### Selection of a crystal from crystals of space group C2/m by its transverse speed of sound

We search among 13 crystals of space group C2/m for a crystal with a transverse speed of sound of 1.769 km/s, within 0.090 km/s. We calculate the transverse speed of sound for one candidate at a time with SevenNet-l3i5 in SevenNet 0.13.0.

The table below gives the mean nearest-neighbour distance of every candidate from earlier calculations.

| candidate | mean nearest-neighbour distance (Å) |
|---|---|
| Zn2Si2GeO8 | 1.730 |
| LuScTi2O7 | 1.898 |
| NbWSi2Ge2 | 2.668 |
| ZrTi2VN4 | 2.078 |
| W2Mo5 | 2.727 |
| Nb8Ag2O21 | 2.001 |
| Sc2AlGa3N6 | 2.098 |
| Ge3Bi2Te3Se3 | 2.895 |
| Sc5Al2P7 | 2.570 |
| Sc5Al2Sb7 | 2.878 |
| Ca4AgAuO6 | 2.227 |
| NaLi2Rh3O6 | 2.116 |
| Li2Al3AgO6 | 2.001 |

The choice of candidates follows a trend seen in earlier results for crystals of space group C2/m. In these, a larger mean nearest-neighbour distance usually comes with a lower transverse speed of sound.

The search begins with ZrTi2VN4, which yields 4.613 km/s. This is too high, so we turn to a crystal with a larger mean nearest-neighbour distance: Ge3Bi2Te3Se3, with a mean nearest-neighbour distance of 2.895 Å, gives 1.722 km/s. With this result inside the tolerance, the search identifies this crystal and concludes after two runs.